Using PET-MAD-S 1.6 in UPET, we look for the strain along [100] under uniaxial stress at which Si3Ge2Sn (Imm2) reaches a volume per atom of 23.053 Å³, allowing 0.020 Å³ either way. The available settings are -2.4, -1.6, -0.8 and 0 %, and no others can be run.

The first run, at -2.4 %, gives 22.954 Å³. Given that stretching a crystal usually gives it more volume, and with the last value too low, the search moves on to -0.8 %. That run gives 23.148 Å³. Drawing a straight line through the last two results puts the target near -1.58 %. We run the closest setting, -1.6 %, and get 23.052 Å³. The target of 23.053 Å³ is met within the tolerance, and the search ends here.